Matching a wanted band gap among crystals that contain magnesium

This section looks for one among 10 crystals that contain magnesium with a band gap of 1.82 eV, within 0.10 eV. Candidates are calculated one at a time with BLYP in SIESTA. Below, the mean nearest-neighbour distance of each candidate is given. All values stem from earlier calculations.

| candidate | mean nearest-neighbour distance (Å) |
|---|---|
| MgCdS2 (P3m1) | 2.54 |
| MgZrInIr (F-43m) | 2.92 |
| MgSiN2 (Pna2_1) | 1.86 |
| CaMgCdS3 (P-62m) | 2.64 |
| Mg3ZnSi4N8 (P1) | 1.85 |
| Mg2Cd3Se5 (I-4m2) | 2.67 |
| MgZnSi2N4 (Pc) | 1.85 |
| MgZn (Pmma) | 2.84 |
| Sr3MgO (Pm-3m) | 2.90 |
| YMg2 (P6/mmm) | 3.15 |

For crystals that contain magnesium, a larger mean nearest-neighbour distance mostly goes with a smaller band gap. The search uses this as a guide.

The search starts with Sr3MgO. It gives 0.00 eV. This lies below the target. A crystal with a smaller mean nearest-neighbour distance is tried next: MgCdS2, at 2.54 Å. The result is 1.83 eV. This crystal fits. Two runs were made in all.